# Finding a target effective electron mass among crystals that contain arsenic

This search looked among 12 crystals that contain arsenic for one with an effective electron mass of 0.165 mₑ, within 0.010 mₑ. Candidates were calculated one after another using rSCAN in VASP. The crystal structures had been relaxed with r2SCAN before these calculations.

For each candidate, the band gap from earlier calculations is given here.

```
candidate    structure  band gap (eV)
Ga5As3P2          Imm2          1.410
Li7TaAs4          C2/c          1.858
SiGeAs2O          P2_1          1.148
AlGaInAs3         P3m1          0.591
Ga3SbAsP          Imm2          0.630
In8As5P3            Pm          0.340
AlGaIn4As6          Cm          0.419
Ga6SbAsP4         C222          1.128
Al3Ga3Sb5As       P3m1          0.356
Al2Ga2SbAs3         Pm          0.963
Al2GaSb2As        Imm2          0.798
Al2In3As3P2        R3m          1.036
```

The choice of the next candidate was guided by earlier results for crystals that contain arsenic: in these, a larger band gap was mostly found together with a larger effective electron mass.

The search started from SiGeAs2O, which gave 0.374 mₑ. This was too high, so a crystal with a smaller band gap came next: AlGaInAs3, with a band gap of 0.591 eV. It gave 0.057 mₑ. A straight line through the last two results put the target at a band gap of about 0.781 eV. Of the crystals left, Al2GaSb2As came nearest (0.798 eV), and it gave 0.168 mₑ. This crystal met the target of 0.165 mₑ and was therefore the one sought.